Aim: among 11 films that contain indium, find one with a surface energy of 0.75 J/m², within 0.06 J/m². Candidates are calculated one by one with MACE-MPA-0 in MACE 0.3.16.

Earlier calculations already provide the mean nearest-neighbour distances of the candidates, shown here:

\begin{tabular}{lrrr}
\hline
candidate & crystal structure & film & mean nearest-neighbour distance (Å) \\
\hline
InP(001) & rock salt & 13.7 Å & 2.721 \\
Sc4InN5(100) & C2/m & 4.6 Å & 2.028 \\
AlGaIn3As5(11-20) & R3m & 6.3 Å & 2.533 \\
GaIn2Sb2P(010) & Imm2 & 20.0 Å & 2.602 \\
GaIn2Sb3(100) & I-4m2 & 4.6 Å & 2.751 \\
AlInAg2Se4(100) & I-4 & 15.0 Å & 2.480 \\
ScInN2(010) & C2/m & 8.1 Å & 2.177 \\
Ga2In3As5(11-20) & R3m & 8.4 Å & 2.547 \\
In4CoAu(11-20) & R-3m & 6.8 Å & 2.671 \\
AlIn2Sb2P(010) & Imm2 & 11.0 Å & 2.625 \\
Al2GaInP4(010) & Cm & 7.9 Å & 2.367 \\
\hline
\end{tabular}

The choice is guided by earlier results for films that contain indium: a larger mean nearest-neighbour distance has mostly come with a lower surface energy.

The search starts with GaIn2Sb2P(010), which gives 0.37 J/m².

Since the result falls short of the target, the next candidate is chosen with a smaller mean nearest-neighbour distance. This is AlInAg2Se4(100), with a mean nearest-neighbour distance of 2.480 Å, and its calculation yields 0.51 J/m².

To go up, the next choice is ScInN2(010), whose mean nearest-neighbour distance of 2.177 Å is smaller. It gives 1.90 J/m².

A straight line through the last two results puts the target at a mean nearest-neighbour distance of about 2.428 Å. Of those left, Al2GaInP4(010) comes nearest (2.367 Å) and gives 0.69 J/m².

The result meets the target of 0.75 J/m², which ends the search with this crystal.